Which of 9 crystals of two elements has a volume per atom of 14.40 Å³, within 0.20 Å³? We calculate the volume per atom for one candidate at a time, with PBE in the unnamed code. Here are the candidates with their known mean atomic mass:

```
candidate	structure	mean atomic mass (u)
Cr4F	Fmmm	45.4
SiO2	P4_2/mnm	20.0
SiO	zinc blende	22.0
KRu4	P6/mmm	88.7
KI	NiAs type	83.0
CdCo2	P6/mmm	76.8
GeP4	Cmmm	39.3
YRh	CsCl type	95.9
Be3I	I4/mmm	38.5
```

For crystals of two elements, earlier results suggest that the volume per atom is mostly larger when the mean atomic mass is higher. We let this guide the search.

1. First comes KRu4: 18.87 Å³.
2. Too high. We pick a crystal with a lower mean atomic mass, CdCo2 (76.8 u), and get 14.20 Å³.

This crystal meets the target within the tolerance, and the search ends after two runs.